Goal: among 11 point defects in crystals that contain silicon, find one whose maximum gap near the Fermi level is 2.2 eV within 0.2 eV. Calculations use r2SCAN in VASP, one crystal at a time.

For each candidate, the change in volume per atom is known from earlier calculations:

```
candidate   crystal structure                      defect  change in volume (%)
SiGe2                   I-4m2                       5% Sb                  1.84
SiSn              zinc blende  Sb-doped, cell of 32 atoms                  0.67
Si7SnC8                 F-43m  Al-doped, cell of 32 atoms                  0.86
Mg2SiSnO6                  R3  In-doped, cell of 40 atoms                  4.73
Si3N4                   Fd-3m                     12.5% C                  2.32
Si5SnC6                  P31m   N-doped, cell of 36 atoms                 −0.22
SiC                  wurtzite   B-doped, cell of 36 atoms                  1.32
SiO2                 P4_2/mnm  Al-doped, cell of 24 atoms                  1.73
SiGe2Sn3N8                 Pm                     6.25% C                  0.95
Sc2Si2O7                 C2/m  La-doped, cell of 33 atoms                  2.82
SiGe              zinc blende   C-doped, cell of 32 atoms                 −3.17
```

We use a trend from earlier results for point defects in crystals that contain silicon: where the change in volume per atom is larger, the maximum gap near the Fermi level is mostly larger.

The search begins with SiGe2Sn3N8 with 6.25% C. The result is 1.2 eV.

Since the result is too low, the next candidate has a larger change in volume per atom: Al-doped SiO2, at 1.73 %, giving 6.5 eV.

A straight line through the last two results puts the target at a change in volume per atom of about 1.10 %. Of the remaining crystals, B-doped SiC comes nearest (1.32 %). It gives 2.3 eV.

That matches 2.2 eV. The search ends after three runs.